### Selecting among crystals of space group P-6m2 by elastic constant C12

Which of 10 crystals of space group P-6m2 has an elastic constant C12 of 79 GPa, within 7 GPa? The candidates were calculated one at a time with MACE-MPA-0 in MACE 0.3.16 to answer this. For each candidate, the mean nearest-neighbour distance is already known from previous calculations and is shown below.

| candidate | mean nearest-neighbour distance (Å) |
|---|---|
| Fe3Mo3Sn2 | 2.560 |
| Au2SnBi | 2.878 |
| ZrHfCN | 2.305 |
| TaCo4Mo | 2.476 |
| Ni3Ag3Sn2 | 2.768 |
| Ba2Hf2Te3Se3 | 2.967 |
| Na2SnPbO4 | 2.188 |
| TiCo2Pt2Ge | 2.496 |
| Tl3I2Br | 3.495 |
| TiNb2N3 | 2.195 |

For crystals of space group P-6m2, previous results indicate that the elastic constant C12 is mostly lower when the mean nearest-neighbour distance is larger, and the search made use of this. The first calculation, for Tl3I2Br, gives an elastic constant C12 of 11 GPa. The value is too low, which points to a crystal with a smaller mean nearest-neighbour distance, and Au2SnBi, whose mean nearest-neighbour distance is 2.878 Å, yields 65 GPa. The two most recent results, joined by a straight line, point to a mean nearest-neighbour distance near 2.718 Å, and Ni3Ag3Sn2, with 2.768 Å the closest of those left, gives 77 GPa. This crystal meets the target within the tolerance and ends the search.